We want to find, among 8 crystals that contain titanium, one with a formation energy of −0.3617 eV/atom (within 0.0200 eV/atom). Each candidate is calculated in turn using PET-OMAD-S in UPET.

Here is the mean nearest-neighbour distance for each candidate, taken from earlier calculations:

```
candidate  structure  mean nearest-neighbour distance (Å)
Hf3Ti2Si3   P6_3/mcm                                2.662
Ti2TaAl5        Pmm2                                2.730
TiTaAl2       I4/mmm                                2.791
TiMo4           Fmmm                                2.689
HfTiGe2         Cmmm                                2.630
TiTaW2N4        P3m1                                1.948
Hf2TiC2N       P-3m1                                2.227
TiNbAl6         Cmmm                                2.695
```

Among crystals that contain titanium, the earlier results show a trend: a larger mean nearest-neighbour distance mostly comes with a higher formation energy. This tells us where to look.

Starting with TiTaW2N4, the calculated formation energy is −0.6965 eV/atom. The value is below the target. A crystal with a larger mean nearest-neighbour distance is needed, so I took Hf2TiC2N (mean nearest-neighbour distance of 2.227 Å), and it gives −1.3438 eV/atom. For Hf2TiC2N the result moved away from the target, which shows that the mean nearest-neighbour distance alone is not a reliable guide. Since the result is too low, I moved to a crystal with a larger mean nearest-neighbour distance, namely TiTaAl2 (2.791 Å), which gives −0.3353 eV/atom. From a straight line through the two most recent results, the target should sit at a mean nearest-neighbour distance of about 2.776 Å. The best match left is Ti2TaAl5 at 2.730 Å, giving −0.3547 eV/atom. That is within tolerance, so this crystal is the answer to the search.